## Worked exercise: searching crystals of space group Pm-3 for a given density of states near the Fermi level

Calculations with PBEsol in SIESTA, one candidate at a time, are used to find which of 11 crystals of space group Pm-3 has a density of states near the Fermi level of 0.55 states/eV per atom, within 0.04 states/eV per atom. A relaxation with r2SCAN preceded these calculations and provided the crystal structures.

The table below lists the candidates with their mean atomic mass, which is already known.

```
candidate  mean atomic mass (u)
Ti6InSn                    65.1
InW6Sn                    167.1
Nb6AlGa                    81.8
V6InSn                     67.4
Ti6AlNi                    46.6
Nb6BiSb                   111.0
Nb6InSn                    98.9
Nb6AlPb                    99.0
Nb6AlSn                    87.9
Ta6InSn                   164.9
Nb6AlIn                    87.4
```

We can be guided by a trend seen before in crystals of space group Pm-3: those with a higher mean atomic mass mostly have a lower density of states near the Fermi level.

For the first candidate, V6InSn, we obtain a density of states near the Fermi level of 1.84 states/eV per atom. Too high. We therefore choose InW6Sn, whose mean atomic mass is higher (167.1 u), and find 0.54 states/eV per atom. The result fits the target of 0.55 states/eV per atom, so this is the crystal we wanted. In all, the search took two runs.